The density of HfTi3O8 (P2/m) should come to 5.510 g/cm³, within 0.010 g/cm³. I searched for the biaxial strain in the (001) plane that does this, using PBE in Quantum ESPRESSO 7.5. We can only run it at -2.4, -1.2, 0, +1.2 and +2.4 %.

The starting point was 0 %, which gave 5.565 g/cm³. We are too high at this point. It is known that stretching a crystal usually lowers its density. That points to +1.2 %, which gives 5.513 g/cm³. This lies within the tolerance of the target. The search took two runs.